# Search for the strain along [001] under uniaxial stress that yields a specified volume per atom in V5SiB2 (I4/mcm)

Runs at different values of the strain along [001] under uniaxial stress were performed with PBEsol in VASP in order to bring the volume per atom of V5SiB2 (I4/mcm) to 10.87 Å³, within 0.01 Å³. Runs are possible at -2, -1, 0, +1 and +2 % only, and no other settings were considered.

Starting at -2 %, the calculation yields 10.80 Å³. The last value was found to be too low. This points to the side of 0 %, because stretching a crystal usually gives it more volume, and a value of 10.93 Å³ was obtained with that setting. The last two runs define a straight line that meets the target near -0.9 %. The closest setting that can be used is -1 %, which gives 10.87 Å³. This result meets the target within the tolerance. The search was accordingly concluded, three runs having been made in all.